This entry records a search among 11 crystals that contain tin for one with a mean nearest-neighbour distance of 1.956 Å, to within 0.030 Å. Candidates are calculated one after another using r2SCAN in VASP 6.6.1. The candidates and their known values of the mean atomic mass are listed below.

```
candidate,structure,mean atomic mass (u)
HfTiSn2O6,Amm2,56
NiCu2Sn,P-6m2,76
ZrSnO4,I-4m2,46
TiCo2SnO6,R3,38
CeNiSn,P6_3/mmc,106
Ba3ZrSn2O9,P4/mmm,59
Na2HgSnSe3S,Cm,79
Lu3InPt3Sn2,Amm2,162
Sc2SnSe4,I-4m2,75
BaGa4Sn,P3m1,89
CdSi2SnO6,C2/c,38
```

The choice is guided by a trend seen in earlier results for crystals that contain tin: where the mean atomic mass is higher, the mean nearest-neighbour distance is mostly larger as well.

1. The search began with Lu3InPt3Sn2. Its mean nearest-neighbour distance came out as 2.838 Å.
2. The result exceeds the target. The next candidate is therefore Na2HgSnSe3S, whose mean atomic mass is lower at 79 u. Its result was 2.604 Å.
3. As the value is too high, the search moved to a lower mean atomic mass, choosing TiCo2SnO6 (38 u). The calculation gave 1.973 Å.

The result matches the target of 1.956 Å, so this is the crystal that was looked for. The search took three runs.